We look for the biaxial strain in the (001) plane that brings the minimum direct gap of Cs4Br3Cl (Cmmm) to 5.520 eV within 0.004 eV, using HSE06@PBE in GPAW 26.7.0. We take the crystal structures from an earlier relaxation with PBE. Runs are possible at -1.5, -1, -0.5 and 0 %, and at no other setting.

We begin with -1 %. The result is 5.540 eV.
That is too high, and one run does not show which way to go, so we try 0 %. It gives 5.477 eV.
A linear estimate puts the target at about -0.68 %. The closest available setting is -0.5 %, which yields 5.521 eV.
That is close enough to the target 5.520 eV, and the search ends. It takes three runs in total.